**Screening of films with (11-20) faces that contain sulfur for a given surface energy**

Target: surface energy of 0.37 J/m² (tolerance 0.02 J/m²). Candidates: 12 films with (11-20) faces that contain sulfur. Method: PET-MAD-S 1.6+D3(BJ), UPET, one candidate per run. Values of the mean nearest-neighbour distance, known from earlier calculations, are:

| candidate | crystal structure | film | mean nearest-neighbour distance (Å) |
|---|---|---|---|
| Cd3TeSeS(11-20) | P3m1 | 8.8 Å | 2.58 |
| KBiS2(11-20) | R-3m | 10.2 Å | 2.80 |
| In2CS(11-20) | P3m1 | 7.6 Å | 2.24 |
| Zn2Cd3Se2S3(11-20) | R3m | 8.1 Å | 2.40 |
| ZnGaPS(11-20) | R3m | 7.6 Å | 2.30 |
| Al2CS(11-20) | P3m1 | 5.2 Å | 1.99 |
| CdHgTeS(11-20) | R3m | 6.6 Å | 2.59 |
| Zn3Se2S(11-20) | P3m1 | 4.0 Å | 2.31 |
| ZnS(11-20) | wurtzite | 9.5 Å | 2.28 |
| ZnAlPS(11-20) | R3m | 17.2 Å | 2.30 |
| MgZn4SeS4(11-20) | R3m | 3.9 Å | 2.27 |
| Zn3Cd2S5(11-20) | R3m | 5.9 Å | 2.32 |

The choice of the next candidate follows a trend seen in earlier results for films with (11-20) faces that contain sulfur: a larger mean nearest-neighbour distance mostly comes with a lower surface energy.

The search starts with ZnS(11-20), which gives 0.66 J/m².

This is too high, so a crystal with a larger mean nearest-neighbour distance is next: Zn2Cd3Se2S3(11-20), with 2.40 Å. It gives 0.51 J/m².

Linear estimate from the last two results: mean nearest-neighbour distance ≈ 2.51 Å. Nearest remaining candidate: Cd3TeSeS(11-20) (2.58 Å), result 0.41 J/m².

Fitting a straight line to the last two points gives a mean nearest-neighbour distance of about 2.65 Å. CdHgTeS(11-20), at 2.59 Å, is the nearest match left. It yields 0.38 J/m².

This crystal fits the search, which ends after four runs.